So here's the problem: of 13 single layers that contain selenium, which one has an effective electron mass of 0.502 mₑ, to within 0.010 mₑ? We'll compute the effective electron mass one candidate at a time, with GLLB-SC in GPAW. We took the structures as relaxed with r2SCAN+D3(BJ) and then ran the calculations on them.

Each candidate's band gap is already known from earlier calculations, and the table shows them.

```
candidate  band gap (eV)
HfPtSe2S2           1.11
Ga4Se3S             3.41
GaSe                3.32
PtSnSe2S2           2.13
W3SeS5              2.41
W2Se3S              2.19
MoTeSe              1.77
SnSeS               1.87
MoSe2               2.02
InSe                2.76
Sb4Se3S3            2.04
W2TeSe2S            2.02
W2MoSeS5            2.33
```

The choice is guided by earlier results for single layers that contain selenium, in which a larger band gap mostly came with a smaller effective electron mass.

For the first run we take W2TeSe2S and get 0.418 mₑ. Since that's too low, we look for a smaller band gap. For MoTeSe the band gap is 1.77 eV, and the result is 0.511 mₑ. That meets the target of 0.502 mₑ within the tolerance, so this crystal is the answer. The search took two runs.